We determine the share of Si replaced by Sn at which SiGe (zinc blende) attains a volume per atom of 27.52 Å³ to within 0.40 Å³, using r2SCAN+SOC in the unnamed code. Only the settings 0, 25, 75 and 100 % are admissible for the calculations.

A first calculation at 75 % returns 26.69 Å³.

This is too low, and one run does not show which direction raises it. A second run at 25 % gives 22.98 Å³.

Since the value moved away from the target, the search turns to 100 %, which returns 28.76 Å³.

The target of 27.52 Å³ lies between the results for the neighbouring settings 75 % and 100 %, but neither is within the tolerance. The closest is 75 %, with 26.69 Å³. Linear interpolation between the two places the target at about 85 %.